We look for an electron affinity of 2.49 eV, within 0.10 eV, among 12 films with (001) faces. The candidates are calculated one after the other with HSE06@PBE, run in GPAW 26.7.0. The atomic positions and cell shapes had already been relaxed with PBEsol. The present calculations start from those structures. Earlier calculations provide a useful starting point. The table lists the band gap of every candidate.

| candidate | crystal structure | film | band gap (eV) |
|---|---|---|---|
| Hf3Ge2O10(001) | – | 8 Å, Ge at the surface | 4.3 |
| MoPbO4(001) | I4_1/a | 6.0 Å | 4.4 |
| LiMgN(001) | Pnma | 10.0 Å | 1.3 |
| NbGaO4(001) | C2/m | 6.3 Å | 5.6 |
| RbF(001) | rock salt | 8.4 Å | 6.8 |
| GaN(001) | – | 8 Å, Ga at the surface | 1.4 |
| PbI2(001) | rutile | 9.5 Å | 2.8 |
| AlGaO3(001) | C2/m | 16.7 Å | 3.7 |
| GaAlN2(001) | – | 8 Å, Al at the surface | 3.4 |
| Ge2PbSe3(001) | – | 9 Å, Ge at the surface | 1.1 |
| PbS(001) | rock salt | 11.8 Å | 1.6 |
| BaCl2(001) | Pnma | 4.7 Å | 7.1 |

A trend from earlier results guides the choice. Among films with (001) faces, those whose band gap is larger mostly have an electron affinity that is smaller.

The first candidate is Ge2PbSe3(001), which gives 4.42 eV.

We are above the target, so the next crystal should have a larger band gap. MoPbO4(001) fits, with 4.4 eV, and gives 3.45 eV.

That is too high, so next we pick a crystal with a larger band gap: NbGaO4(001), at 5.6 eV. It gives 2.51 eV.

That is close enough to 2.49 eV, and the search ends with this crystal.